Here we look for a share of Pb replaced by Ba that brings the formation energy of Pb2SO5 (C2/m) to -1.509 eV/atom. The tolerance is 0.050 eV/atom. The runs use SevenNet-l3i5 in SevenNet. Pick from 0, 25, 50, 75 and 100 %. Those are the only settings we can run.

At 50 %, the first run gives -1.902 eV/atom.

Too low. We do not yet know which way the setting should move. A second run at 75 % gives -2.130 eV/atom.

From the last two runs, a linear estimate puts the target at about 7 %. We take 0 %, the closest available. It gives -1.404 eV/atom.

The target lies between the results at 0 % and 50 %. So the next run is at 25 %, between the two. It gives -1.659 eV/atom.

Neither 0 % nor 25 % gives a result within the tolerance. These two settings sit next to each other, and -1.509 eV/atom lies between what they give. So there is no setting left to try. The nearest result comes from 0 %: -1.404 eV/atom. Joining the two results with a straight line gives about 10 % for the target.